The question: at which share of Sc replaced by Ti does the Young's modulus of ScRu (CsCl type) reach 233 GPa, within 7 GPa? We answer it with PBEsol calculations in VASP. Only 0, 25, 50, 75 and 100 % can be used as settings.

Starting at 0 % gives 155 GPa. As the first run was made at an end of the range and fell short, there is just one direction left to explore. Trying 50 % gives 235 GPa.

The result lies within the tolerance, so the search is over. An exact value of 233 GPa would need about 48.8 %, by interpolation between the runs.